Among crystals that contain fluorine, a crystal with the wanted density

We want to find which of 9 crystals that contain fluorine has a density of 4.75 g/cm³, within 0.20 g/cm³. We calculate the density for one candidate at a time with LDA in CP2K 2026.2. The following table gives the mean atomic mass for each candidate, which is known before the search.

| candidate | structure | mean atomic mass (u) |
|---|---|---|
| Zn2PF | P-6m2 | 45.18 |
| BiF3 | Pnma | 66.49 |
| NaSbF6 | Fm-3m | 32.34 |
| AlNiF5 | Immm | 25.81 |
| MnAlF5 | Immm | 25.27 |
| HgGeF6 | P4/mmm | 48.40 |
| Hg3NF3 | Pm-3m | 96.11 |
| CrAlF5 | Immm | 24.85 |
| Sn2OF2 | C2/m | 58.28 |

The choice follows a trend from earlier results. In crystals that contain fluorine, the density is mostly higher when the mean atomic mass is higher. Our first calculation treats CrAlF5 and gives a density of 3.62 g/cm³. Because the result is too low, we move to a higher mean atomic mass and choose NaSbF6 (32.34 u). Its result is 3.10 g/cm³. For NaSbF6, the result departs from the target, which the rule of thumb does not predict. Other factors besides the mean atomic mass play a role, so we continue. With the result below the target, we turn to a higher mean atomic mass. The candidate Zn2PF has a mean atomic mass of 45.18 u and gives 4.69 g/cm³. That is close enough to 4.75 g/cm³, and the search ends with this crystal.